**Finding a target density among crystals that contain chlorine**

Which of 9 crystals that contain chlorine has a density of 3.262 g/cm³, within 0.100 g/cm³? The density is calculated with PBE+D3 in CP2K 2026.2, one candidate at a time.

For all candidates the mean atomic mass is known beforehand. The table below gives it.

```
candidate     structure  mean atomic mass (u)
GaCuCl4            Cmmm                    46
BiCl3             P-31m                    79
Hg3Bi2S2Cl8        C2/m                    91
MgCl2            rutile                    32
KCl           rock salt                    37
CsPbBrCl2        P4/mmm                    98
Bi4PClO4           C2/m                    97
Sr2NCl             R-3m                    56
Cs2GeSnBrCl5       Pmmm                    71
```

Earlier data on crystals that contain chlorine show a tendency that helps here. Those with a higher mean atomic mass mostly also have a higher density, and the next candidate is chosen accordingly. The first candidate is Sr2NCl, with a density of 4.052 g/cm³. Since the result lies above the target, we turn to a crystal with a lower mean atomic mass. This is GaCuCl4, at 46 u, and it gives 3.616 g/cm³. A linear estimate from the last two results places the target near a mean atomic mass of 38 u. The closest remaining candidate is KCl, at 37 u. It gives 1.901 g/cm³. After three runs, the search ends without a match. The results so far and the rule that guided the search place the wanted crystal at a mean atomic mass between 37 u and 46 u, yet none of the untried candidates falls in that range. The closest result was that of GaCuCl4, at 3.616 g/cm³.